**Which pressure gives the wanted lattice parameter a for Cd3Hg3Te5S (Pmmm)**

I look for the pressure that gives Cd3Hg3Te5S (Pmmm) a lattice parameter a of 4.17 Å, within 0.01 Å. Method: SevenNet-l3i5, run in SevenNet 0.13.0. Runs are possible at 0, 1.5, 3 and 6 GPa only.

I begin with 0 GPa and get 4.24 Å. So far the result is too high. I know that pressure usually shortens the lattice parameters. That points to 1.5 GPa, and there I got 4.21 Å. From a straight line through the last two runs: about 3.5 GPa. Next run at 3 GPa, the closest I can use. Result: 4.17 Å. This is close enough to 4.17 Å. The search ends after three runs.